Selecting among crystals that contain boron by minimum optical phonon frequency

To find which of 16 crystals that contain boron has a minimum optical phonon frequency of 154 cm⁻¹ within 20 cm⁻¹, candidates are calculated singly with PBE in GPAW.

For each candidate, the bulk modulus is known from earlier calculations:

| candidate | structure | bulk modulus (GPa) |
|---|---|---|
| AlBN2 | P3m1 | 242.84 |
| VB2 | P6/mmm | 284.02 |
| GaBSbAs | R3m | 75.27 |
| ZrTaB2 | R-3m | 203.00 |
| Sc3InB | Pm-3m | 78.78 |
| ZrHfB2 | P4/mmm | 167.61 |
| FeCoB2 | Amm2 | 300.70 |
| HfB2 | P6/mmm | 253.33 |
| In2BP3 | I-4m2 | 78.90 |
| AlBSb2 | P-4m2 | 66.01 |
| LaB6 | Pm-3m | 175.03 |
| InBAs2 | P-4m2 | 74.96 |
| Nb2BP | P6_3/mmc | 207.86 |
| AlInBAs3 | P3m1 | 67.10 |
| AlBBiAs | P3m1 | 66.08 |
| CeB6 | Pm-3m | 171.80 |

Earlier results for crystals that contain boron show that those with a higher bulk modulus mostly have a higher minimum optical phonon frequency. This trend guided the choice of candidates.

GaBSbAs comes first and gives a minimum optical phonon frequency of 71 cm⁻¹.

Since the value is below the target, ZrHfB2 is chosen for its higher bulk modulus of 167.61 GPa. Its result is 141 cm⁻¹.

This crystal satisfies the target, and no further candidates are needed.